Among 9 films that contain hafnium, we seek a density of states near the Fermi level of 0.85 states/eV per atom, within 0.02 states/eV per atom. Each trial is one PBEsol calculation in Quantum ESPRESSO.

From earlier calculations, the candidates have the following values of mean nearest-neighbour distance.

```
candidate          crystal structure                     film  mean nearest-neighbour distance (Å)
Hf4Al2CN(11-20)                P-3m1                    6.4 Å                               2.2707
ZrHfRu2Sb2(11-20)                R3m                    4.4 Å                               2.4830
ZrHfNbN3(010)                   Imm2                    4.5 Å                               2.1894
ZrHf2Si3(100)                      –  10 Å, Zr at the surface                               2.5446
Hf2GaSi(100)                  Pmn2_1                    5.6 Å                               2.5987
Zr3HfN4(11-20)                 P-6m2                    7.9 Å                               2.1612
Zr3Hf(11-20)                   P-6m2                    6.4 Å                               2.9610
Zr2HfAl3Ni3(010)                Amm2                   17.7 Å                               2.5328
Hf4C3N(11-20)                   R-3m                    4.9 Å                               2.2287
```

Earlier results for films that contain hafnium show that a larger mean nearest-neighbour distance mostly goes with a higher density of states near the Fermi level. This guides the choice.

Calculating Hf4C3N(11-20) first yields a density of states near the Fermi level of 0.48 states/eV per atom. This is too low, so a crystal with a larger mean nearest-neighbour distance comes next: Zr2HfAl3Ni3(010), with a mean nearest-neighbour distance of 2.5328 Å. It gives 0.58 states/eV per atom. The result is below the target, so we move to a larger mean nearest-neighbour distance and take Hf2GaSi(100), at 2.5987 Å. Result: 0.75 states/eV per atom. To bring the value up, we choose a larger mean nearest-neighbour distance. Zr3Hf(11-20) has 2.9610 Å and gives 1.44 states/eV per atom. Solution. To reach 0.85 states/eV per atom, the wanted crystal would need a mean nearest-neighbour distance between 2.5987 Å and 2.9610 Å, as follows from the results and the search rule. No untried candidate falls in this interval, and the search closes here. The closest value obtained was 0.75 states/eV per atom, for Hf2GaSi(100).